## Searching crystals that contain selenium for a wanted minimum direct gap

Which of 12 crystals that contain selenium has a minimum direct gap of 0.9 eV, within 0.1 eV? We calculate the minimum direct gap with r2SCAN+D3(BJ) in VASP 6.6.1, one candidate at a time. All calculations start from crystal structures relaxed with PBE+D3(BJ).

The following table gives the known mean atomic mass for every candidate.

```
candidate           mean atomic mass (u)
Sb4Te3Se3 (Pmn2_1)                110.68
SnSeS (P2_1/m)                     76.58
Sb2Se3 (C2/m)                      96.09
Bi4Te3Se3 (P2/m)                  145.56
Sn5Se7S3 (Cm)                      82.84
Al4Te2SeS (P3m1)                   59.27
Bi2Sb2Se3S3 (R3m)                  99.46
ZnSe (zinc blende)                 72.18
Sn4Se5S3 (Pm)                      80.49
Bi3SbSe6 (R-3m)                   122.25
K4SrSe2F2 (P4/mmm)                 48.88
In4Te2SeS (Cm)                    103.19
```

Earlier results show that, for crystals that contain selenium, the minimum direct gap is mostly smaller where the mean atomic mass is higher. This is the rule we use to pick candidates.

1. Starting with SnSeS, we find a minimum direct gap of 1.2 eV.
2. That is too high, so next we take a crystal with a higher mean atomic mass: Sb2Se3, whose mean atomic mass is 96.09 u. It gives 0.4 eV.
3. A straight line through the last two results puts the target at a mean atomic mass of about 83.90 u. Of the candidates left, Sn5Se7S3 comes nearest (82.84 u), and it gives 1.1 eV.

After three runs, we have to stop here. The results and the search rule point to a mean atomic mass somewhere from 82.84 u to 96.09 u, and no candidate we have not yet tried lies in that window. The nearest we came was Sn5Se7S3's value of 1.1 eV.